# Finding the pressure that gives Zn2CdSnO4 (Imm2) the wanted lattice parameter b

The task is to find out at which pressure the lattice parameter b of Zn2CdSnO4 (Imm2) equals 5.66 Å, within 0.01 Å, using calculations with MACE-MPA-0+D3(BJ) in MACE 0.3.16. Only the settings 0, 2.5, 5 and 7.5 GPa can be used for the runs, so we have to pick from this list.

The calculation at 0 GPa comes first and gives 5.70 Å. Our result is too high, so we need to move the setting. We know that pressure usually shortens the lattice parameters. That points us to 5 GPa, which gives 5.62 Å. If we draw a straight line through the last two results, it hits the target at about 2.5 GPa. We run the nearest available setting, 2.5 GPa, and get 5.66 Å. This falls within the tolerance, so the search is finished.

The table below lists every run described above, in the order in which it was made.

| pressure (GPa) | b (Å) |
|---|---|
| 0 | 5.70 |
| 5 | 5.62 |
| 2.5 | 5.66 |